Among 13 crystals that contain lead, one with a maximum zone-centre phonon frequency without LO shift of 443 cm⁻¹, within 20 cm⁻¹, is sought. Calculations use SevenNet-l3i5 in SevenNet 0.13.0, one candidate per run. The table lists the mean nearest-neighbour distance of every candidate, taken from earlier calculations.

```
candidate	structure	mean nearest-neighbour distance (Å)
Ba2SnPbSe6	P4/mmm	2.8664
Ba2GePbO6	P4/mmm	2.1761
Mg3Pb3Se2S4	Cm	2.7374
Pb2TeO5	C2/m	2.0417
ZrHfPb2O6	R3m	2.1301
SnPbTeO2	I4mm	2.4255
Si5SnPbC5	P3m1	1.9912
Ti2Pb2O5	P4/mmm	2.1503
HfNbPb2O6	R3m	2.1422
SnPb4Se5	I4/mmm	3.0761
NbAlPb2O6	Fm-3m	2.1256
PbClF	P4/nmm	2.7535
RuPbSO3	Amm2	2.0727
```

Earlier results for crystals that contain lead mostly pair a larger mean nearest-neighbour distance with a lower maximum zone-centre phonon frequency without LO shift. The next candidate is chosen on that basis.

Starting with SnPb4Se5, the calculated maximum zone-centre phonon frequency without LO shift is 134 cm⁻¹. The result is below target. Next is Mg3Pb3Se2S4, with a smaller mean nearest-neighbour distance of 2.7374 Å, giving 246 cm⁻¹. A straight-line estimate gives a mean nearest-neighbour distance of about 2.1417 Å. Of the remaining candidates, HfNbPb2O6 at 2.1422 Å is nearest. Result: 711 cm⁻¹. Estimating linearly, the target corresponds to a mean nearest-neighbour distance of about 2.4852 Å. SnPbTeO2, at 2.4255 Å, is run next and gives 461 cm⁻¹. The target is met within the tolerance, and this crystal ends the search.